# Mean nearest-neighbour distance of Mg5PbSe3S3 (Cm) as a function of pressure

For Mg5PbSe3S3 (Cm), which pressure gives a mean nearest-neighbour distance of 2.4612 Å? Within 0.0007 Å is close enough. Calculations with LDA in SIESTA will tell. Runs are only possible at 0, 2, 4 and 8 GPa.

Run one, at 0 GPa, returns 2.4899 Å. The current value is too high. It is known that pressure usually brings the atoms closer together. This points towards 2 GPa, which gives 2.4636 Å. The change was in the right direction but too small. At 4 GPa, further along, we get 2.4615 Å. That is close enough to 2.4612 Å. The search stops after three runs.